## A target basal-plane lattice thermal conductivity at 300 K among crystals that contain zinc

Suppose we want a crystal with a basal-plane lattice thermal conductivity at 300 K of 21.0 W/(m K), give or take 0.5 W/(m K), among 10 crystals that contain zinc. We calculate the basal-plane lattice thermal conductivity at 300 K of the candidates one by one with PBEsol, using the unnamed plane-wave code. We begin with what earlier calculations tell us: the Debye temperature of every candidate, shown in the table below.

| candidate | structure | elastic Debye temperature (K) |
|---|---|---|
| MgZn5Se2S4 | P3m1 | 310 |
| Zn6Te3Se2S | P3m1 | 249 |
| MgZn3Se4 | P3m1 | 257 |
| ZnCd4Te3Se2 | R3m | 178 |
| Zn2SiGeSb4 | I-4 | 260 |
| Mg3Zn3Se2S4 | P3m1 | 300 |
| ZnBeS2 | I-42d | 483 |
| ZnAu2GeTe4 | I-4 | 172 |
| Zn3CdSeS3 | R3m | 290 |
| Mg3ZnGe2O8 | R-3m | 667 |

Earlier results for crystals that contain zinc show that those with a higher Debye temperature mostly have a higher basal-plane lattice thermal conductivity at 300 K. We used this to guide our choice of candidates.

The calculation for Mg3Zn3Se2S4, the first candidate, gives 12.5 W/(m K). The result is below the target. Following the rule of thumb, we turn to a higher Debye temperature and try ZnBeS2 (483 K), which gives 21.3 W/(m K). This is the crystal we were looking for, so the search ends here after two runs.